This part asks at which pressure the band gap of MgTe (wurtzite) comes to 2.876 eV, with a tolerance of 0.020 eV. To answer this, calculations were run with PBE+D3(BJ)+SOC in SIESTA 5.4.2. The crystal structures used here had been relaxed beforehand with a different method, PBEsol. No settings other than 0, 1, 2, 3 and 4 GPa can be used in the calculations.

The value at 0 GPa, the first setting tried, is 2.398 eV. Since the first result was too low and it came from the setting at the very end of the range, the search had to move in the only direction left. This led to 1 GPa, which gave 2.528 eV. From the last two runs, a straight line would reach the target near 3.7 GPa. Since the nearest available setting is 4 GPa, the next run uses it and gives 2.862 eV. Since this lies within the tolerance, no further runs are needed.